Goal: find the strain along [11-20] under uniaxial stress that brings the mean nearest-neighbour distance of NiAgO2 (R-3m) to 1.995 Å, give or take 0.001 Å. Method: PBE, code: the unnamed code. Only -2.4, -1.6, -0.8 and 0 % are available as settings for a run.

Starting point: 0 %, which gives 2.002 Å.
Our last value was too high, and since stretching a crystal usually moves its atoms apart, we know where to look next. The run at -0.8 % gives 1.995 Å.
This is close enough to the target of 1.995 Å, and the search stops after two runs.